Electron affinity of CaF2 (fluorite) as a function of thickness of a film with (111) faces

The aim is to set the thickness of a film with (111) faces so that CaF2 (fluorite) reaches an electron affinity of 1.36 eV, to within 0.01 eV. Calculations with PBEsol in GPAW are used for this. We can only run the calculations at 6.3, 9.4, 12.5 and 15.7 Å.

At 9.4 Å, the starting point, the value is 1.33 eV.

The result lies below the target, and one run gives no direction. So we also run at 12.5 Å, which gives 1.29 eV.

The value moved away from the target. So we go the other way, to 6.3 Å. This gives 1.36 eV.

The target is met, so the search finishes.

All of these runs are collected in the following table. They appear in the order they were carried out.

| thickness (Å) | electron affinity (eV) |
|---|---|
| 9.4 | 1.33 |
| 12.5 | 1.29 |
| 6.3 | 1.36 |